We used VASP 6.6.1 with PBEsol to work out which pressure gave HfSnSe4 (P-4m2) a lattice parameter a of 4.5447 Å, allowing 0.0020 Å either way. Only the settings 0, 0.5, 1, 1.5 and 2 GPa are admissible for the calculations.

We opened with a run at 0 GPa. It returned 4.5527 Å. Since pressure usually shortens the lattice parameters, and our value was too high, we went to 1 GPa next. It came out at 4.5370 Å. We drew a straight line through the last two points, which hit the target near 0.51 GPa. We ran at 0.5 GPa, the closest setting we had, and got 4.5448 Å. So we had hit the target within the tolerance and stopped.